Films with (100) faces that contain tellurium with a given work function

The search seeks, among 13 films with (100) faces that contain tellurium, one with a work function of 4.35 eV to within 0.03 eV, calculating each candidate in turn with PBEsol in VASP.

The table lists the mean nearest-neighbour distance of each candidate as obtained in earlier calculations.

```
candidate	crystal structure	film	mean nearest-neighbour distance (Å)
InTe(100)	C2/m	11.5 Å	2.95
GaIn2Te3(100)	C2/m	6.4 Å	2.90
In2SnPbTe4(100)	–	7 Å, In at the surface	2.94
ZrGeTe(100)	P4/nmm	3.9 Å	2.70
MgGeTeO2(100)	–	11 Å, Te at the surface	2.07
NiPt2Te2Se(100)	–	8 Å, Se at the surface	2.49
ZnNiAs2Te2(100)	Pmn2_1	8.7 Å	2.43
NiPt2Te2S(100)	–	8 Å, S at the surface	2.43
LiSbTe2(100)	P-42_1m	3.7 Å	2.78
PbTe(100)	NiAs type	6.7 Å	3.14
Tl2SnPbTe4(100)	–	7 Å, Tl at the surface	3.05
ZrSiTe(100)	P4/nmm	9.2 Å	2.72
Cs2SnPbTe4(100)	–	7 Å, Cs at the surface	3.12
```

For films with (100) faces that contain tellurium, earlier results indicate that the work function mostly falls as the mean nearest-neighbour distance rises: a larger mean nearest-neighbour distance usually means a smaller work function. This informs the selection. Calculation begins with LiSbTe2(100), whose work function is 4.96 eV. The value is too high. Tl2SnPbTe4(100) is calculated next, because its mean nearest-neighbour distance of 3.05 Å is larger. The result is 4.35 eV. It is thus the crystal sought, found after two runs.